Screening of crystals that contain cobalt for a target longitudinal speed of sound

This section describes a search among 11 crystals that contain cobalt for a longitudinal speed of sound of 6.50 km/s (tolerance 0.10 km/s). Candidates were calculated sequentially with PET-OMat-S in UPET. The candidates and their known mean atomic mass are as follows.

```
candidate,structure,mean atomic mass (u)
Co2Cu,C2/m,60.47
VCoSi,half-Heusler,45.99
Mn2FeCo3P3,Amm2,48.38
CoNi6PtSi8,Pm,51.93
MnFeCoNi,Pmm2,57.10
TiCo6W,P4/mmm,73.16
InCo2Cu,P3m1,74.06
Al3Co8Si5,P1,43.30
Fe3CoPt3,Cm,115.96
NbCoCu,Imma,71.80
V2Co3PtSi2,Pm,66.24
```

The choice of the next candidate draws on earlier results for crystals that contain cobalt, in which a higher mean atomic mass was mostly accompanied by a lower longitudinal speed of sound.

The calculation for InCo2Cu, the first candidate, gives 4.27 km/s. This is too low, so a crystal with a lower mean atomic mass was chosen next: VCoSi, with a mean atomic mass of 45.99 u. It gives 7.44 km/s. From the last two results, a linear estimate gives a mean atomic mass of approximately 54.31 u. Among the candidates not yet calculated, CoNi6PtSi8 (51.93 u) is nearest, and its value is 6.15 km/s. A linear estimate from the two most recent results places the target near a mean atomic mass of 50.32 u. The nearest remaining candidate is Mn2FeCo3P3, with 48.38 u, which yields 6.53 km/s. This crystal is therefore the one sought, and the search ends here.